The aim is to find the share of N replaced by As at which BN (zinc blende) has a density of 4.79 g/cm³, to within 0.09 g/cm³. Each trial setting is calculated with r2SCAN+rVV10 using the unnamed plane-wave code. Runs are available at 0, 25, 50, 75 and 100 % and at no other settings.

Starting at 0 %, we get a result of 3.51 g/cm³.

With the starting setting at the edge of what is available and its result below the target, the search can only proceed in one direction. It moves to 50 %, where the calculation returns 4.83 g/cm³. With this result inside the tolerance, we stop after two runs.